The aim is to find the pressure that gives NaLiNb2O6 (R3) a birefringence of -0.041, within 0.001. This is worked out with a series of calculations using PBEsol in VASP. Only 0, 2, 4 and 8 GPa are available as settings for the runs.

The search opens at 0 GPa, with a result of -0.058.

The opening run sat at one end of the range of settings, and its value was too low. With only one direction left to explore, we move to 2 GPa, which produces -0.048.

The linear estimate from the last two runs is about 3.4 GPa. The nearest setting to that is 4 GPa, and the run there gives -0.041.

This is close enough to the target of -0.041, and the search stops.